Finding the biaxial strain in the (001) plane that gives HfN (zinc blende) a chosen density

Using PBE in CP2K, we look for the biaxial strain in the (001) plane that brings the density of HfN (zinc blende) to 10.80 g/cm³, within 0.03 g/cm³. The runs can only be made at the following settings: -2.4, -1.2, 0, +1.2 and +2.4 %.

We start at 0 %. This gives 10.92 g/cm³. To correct a value that is too high, we use the fact that stretching a crystal usually lowers its density. This leads to +2.4 %, and the run gives 10.66 g/cm³.

If we draw a straight line through the last two results, it meets the target at roughly +1.1 %. We use the closest setting, +1.2 %, and obtain 10.79 g/cm³. With this result close enough to 10.80 g/cm³, the search ends after three runs.